The question was which of these 9 crystals of four elements reaches a maximum zone-centre phonon frequency without LO shift of 317 cm⁻¹, give or take 20 cm⁻¹. I worked through them one by one with rVV10 in the unnamed plane-wave code.

The table below gives the mean atomic mass of each candidate, known before the search.

| candidate | structure | mean atomic mass (u) |
|---|---|---|
| Nb2PdSe2S4 | C2/m | 64 |
| ScPbSbBr2 | P-6m2 | 107 |
| ScPbAsBr2 | P-6m2 | 97 |
| PdPtTe4O10 | P-1 | 61 |
| Sc3BiTe2Se4 | Cm | 91 |
| ScPbPBr2 | P-6m2 | 89 |
| H4C9N2O | C2/m | 10 |
| MnZnBr2Cl2 | C2/m | 59 |
| AgPbSeBr | P4/nmm | 118 |

Earlier results for crystals of four elements show that those with a higher mean atomic mass mostly have a lower maximum zone-centre phonon frequency without LO shift, so I used that to guide my choice.

The first candidate was AgPbSeBr. Its maximum zone-centre phonon frequency without LO shift is 166 cm⁻¹. That was too low. I tried ScPbSbBr2 next, with a mean atomic mass of 107 u, which is lower, and found 285 cm⁻¹. Following a straight line through the last two results, the target lies at a mean atomic mass of about 104 u. The nearest crystal left is ScPbAsBr2 (97 u), and its result was 306 cm⁻¹. So this is the crystal I was looking for, and I stopped after three runs.